We search 11 films that contain indium for one with an electron affinity of 4.54 eV within 0.07 eV, calculating electron affinity with HSEsol in the unnamed code for one candidate at a time. All structures had been relaxed with PBEsol prior to these calculations. The band gap of the candidates, known from previous calculations, is listed below.

```
candidate,crystal structure,film,band gap (eV)
InN(10-10),wurtzite,12.3 Å,0.871
Ga2InAs3(100),Imm2,6.1 Å,0.795
In2Ag3BiO6(010),C2/m,15.3 Å,2.510
YSc2In2N5(100),C2/m,18.7 Å,0.248
Ga2In3As2P3(11-20),R3m,8.2 Å,1.749
AlInCu2O4(10-10),P-3m1,13.3 Å,1.612
Sc4InN5(110),C2/m,12.1 Å,1.728
In2TlP3(11-20),P3m1,8.4 Å,1.571
Al3InSb3As(11-20),R3m,17.3 Å,0.901
GaIn2Sb2As(100),Imm2,8.8 Å,1.316
AlInSbAs(11-20),P3m1,10.8 Å,1.521
```

Earlier results for films that contain indium show that a larger band gap mostly accompanies a smaller electron affinity. This trend guides the choice of candidates.

1. Initial candidate: GaIn2Sb2As(100), with 3.66 eV.
2. The last value lies below the target. Moving to a smaller band gap, Ga2InAs3(100) (0.795 eV) is calculated, and 4.57 eV is obtained.

This is the crystal that was sought, and the search ends.